Which of the 11 crystals that contain scandium reaches a longitudinal speed of sound of 9.271 km/s, within 0.200 km/s? To answer this, PET-OMAD-S+D3(BJ) calculations in UPET are run for one candidate at a time. From earlier calculations, the volumes per atom of the candidates are as follows.

| candidate | structure | volume per atom (Å³) |
|---|---|---|
| YSc5GaN7 | Cm | 11.1 |
| Y2ScGaN4 | P2/m | 12.1 |
| Sc3AlN4 | Pm-3m | 10.3 |
| YScAlN3 | P3m1 | 10.9 |
| YSc2AlN4 | Cmmm | 11.0 |
| ScGa2In3As6 | Cm | 25.4 |
| ScSbTe2Se | P2_1/m | 27.0 |
| Sc2Ga3InN6 | P-3m1 | 10.3 |
| ScAl2GaN4 | R3m | 9.1 |
| YSc2N3 | P-3m1 | 11.9 |
| Sc6GaN7 | R-3m | 10.6 |

Guiding the choice is a trend seen in earlier results for crystals that contain scandium, where a larger volume per atom mostly goes with a lower longitudinal speed of sound. The search opens with YScAlN3, which gives 8.563 km/s. With the result too low, Sc3AlN4 is chosen for its smaller volume per atom of 10.3 Å³. It yields 10.191 km/s. With the result too high, Sc6GaN7 is chosen for its larger volume per atom of 10.6 Å³. It yields 9.154 km/s. With this result, the crystal sought has been found.